The question here is which biaxial strain in the (001) plane brings the mean nearest-neighbour distance of SiGeSn2O8 (Pm) to 1.920 Å, within 0.001 Å. We answer it with SevenNet-l3i5 calculations in SevenNet. The choice is limited to the settings that can actually be calculated, namely -3, -1.5, 0, +1.5 and +3 %.

A first calculation at 0 % yields 1.918 Å. Physics gives a clear hint here, since stretching a crystal usually moves its atoms apart. As the value so far is too low, the next step is +3 %, which yields 1.928 Å. The target sits between what 0 % and +3 % gave, so the next run goes in between, at +1.5 %, and yields 1.923 Å. The target of 1.920 Å turns out to lie in a gap between two neighbouring settings, 0 % and +1.5 %. Neither result is within the tolerance, so no setting qualifies. The closer one is 0 %, with 1.918 Å, and a straight-line estimate between them places the target at about +0.6 %.